# Search among crystals that contain germanium for a chosen band gap

We searched 12 crystals that contain germanium for one with a band gap of 5.41 eV, to within 0.10 eV. Candidates were calculated one after the other with HSE06@PBE in GPAW. We did not relax the structures again. They had already been relaxed with LDA.

The following table gives the known mean atomic mass of each candidate.

```
candidate,mean atomic mass (u)
Mg2GeSnO6 (R3),33.59
SiGeSn2O8 (C2/m),38.84
Si4GePbN8 (R3m),36.02
Si3Ge3N8 (C2),29.59
Li2Ge2O5 (Ccc2),26.57
Zn2GeS4 (I-42m),47.38
Ge2SiN4 (Pm),32.77
ZrGeO4 (Cmmm),37.98
HfGeO4 (Cmmm),52.52
GeS2 (I-42d),45.58
SiGe3 (R3m),61.49
SiGeN2O (Cc),28.95
```

In earlier results for crystals that contain germanium, the mean atomic mass and the band gap mostly move in opposite directions, so that a higher mean atomic mass goes with a smaller band gap. We use this to pick candidates.

We started with SiGeSn2O8, which gives 3.58 eV.

This is too low, so the next candidate should have a lower mean atomic mass. We chose Li2Ge2O5, with a mean atomic mass of 26.57 u, which gives 5.42 eV.

With this result, the crystal is identified after two runs.